Screening crystals that contain silicon by minimum direct gap

We screen 12 crystals that contain silicon for a minimum direct gap of 5.1 eV, with a tolerance of 0.2 eV. Each calculation uses PBEsol in GPAW and treats a single candidate. The table gives the volume per atom of the candidates, taken from earlier calculations.

```
candidate	structure	volume per atom (Å³)
SiGeP2O	P2_1	18.6
Sc2Si2O7	Fd-3m	9.1
TiSi2O6	C222	15.9
KYSi2O6	I-42m	9.4
Si3Ge	Imm2	20.7
BeCdSi2As4	I-4	21.2
Ba3Si6N4O9	P3	14.1
Si3PbC4	Pmm2	11.9
Cs2SiS4	C2/m	30.8
BeSiN2	Pna2_1	8.4
Na4TiSiF12	R-3m	12.5
HfSi3O8	Immm	9.2
```

Earlier results for crystals that contain silicon show that a larger volume per atom mostly goes with a smaller minimum direct gap. This trend guides the choice of candidates. Our first candidate, SiGeP2O, yields 1.1 eV. Since the value is below the target, we try BeSiN2, with a smaller volume per atom of 8.4 Å³. This gives 5.1 eV. The search is complete after two runs, as this crystal meets the target within the tolerance.